Selecting from crystals of space group P1 by their formation energies

The target is a formation energy of −0.29 eV/atom, with a tolerance of 0.03 eV/atom, and the candidates are 10 crystals of space group P1. Their formation energy is calculated one by one with PBE in GPAW. The table below lists the candidates together with their mean atomic mass, which is already known.

```
candidate      mean atomic mass (u)
TeSe8                            84
GaAuGeTeSe3                     101
Si2GePbN4O2                      42
SiGeTeS3                         54
Ni2PtRuSi2Ge2                    77
SiGeC2O8                         21
SnPbTeSe                        133
InAgTeS                          96
ZnAl2P2I2                        62
Te4Se5                          101
```

Among crystals of space group P1, earlier results show that those with a higher mean atomic mass mostly also have a higher formation energy. This trend guided the choice of candidates.

The first candidate is ZnAl2P2I2, and its formation energy comes out as −0.36 eV/atom. As this is below the target, the next candidate is Ni2PtRuSi2Ge2, whose mean atomic mass of 77 u is higher. Its calculation yields −0.45 eV/atom. The calculation for Ni2PtRuSi2Ge2 departs from the expected trend and moves away from the target. This indicates that other factors besides the mean atomic mass play a part. The search continues with the remaining candidates. With the result too low, InAgTeS is chosen next for its higher mean atomic mass of 96 u. It gives −0.34 eV/atom. This is too low, so a crystal with a higher mean atomic mass is tried next: GaAuGeTeSe3, whose mean atomic mass is 101 u. It gives −0.29 eV/atom. This value meets the target within the tolerance, so this crystal is the one being looked for.